The question was which of 16 crystals that contain niobium had a maximum zone-centre phonon frequency without LO shift of 263.9 cm⁻¹, within 20.0 cm⁻¹. The maximum zone-centre phonon frequency without LO shift was calculated for one candidate at a time with LDA in SIESTA 5.4.2. Values of mean nearest-neighbour distance from earlier calculations were available for all candidates and are given below.

```
candidate                  mean nearest-neighbour distance (Å)
NbMo3 (Immm)                                              2.71
NbInS4 (R-3m)                                             2.54
HfNb3 (P-6m2)                                             2.87
Nb2N (CdI2 type)                                          2.15
Nb2AlC (P6_3/mmc)                                         2.33
ScNbO4 (Cmmm)                                             1.98
LiNbO3 (R-3)                                              1.93
Nb3RuO8 (Immm)                                            1.99
NbVN2 (P-3m1)                                             2.09
NbMo (Cmmm)                                               2.74
NbVC (P3m1)                                               2.07
AgNbO3 (cubic perovskite)                                 2.13
NbWSe4 (P-6m2)                                            2.56
NbPBr (P-6m2)                                             2.57
NbCoSb (half-Heusler)                                     2.55
TiNb2Se6 (R-3)                                            2.56
```

For crystals that contain niobium, earlier results indicated that the maximum zone-centre phonon frequency without LO shift was mostly lower where the mean nearest-neighbour distance was larger. This rule guided the search. The search began with ScNbO4, which gave 820.3 cm⁻¹. Too high. The search moved to a larger mean nearest-neighbour distance and chose NbMo3, at 2.71 Å, which gave 275.1 cm⁻¹. This was the crystal sought, and the search ended after two runs.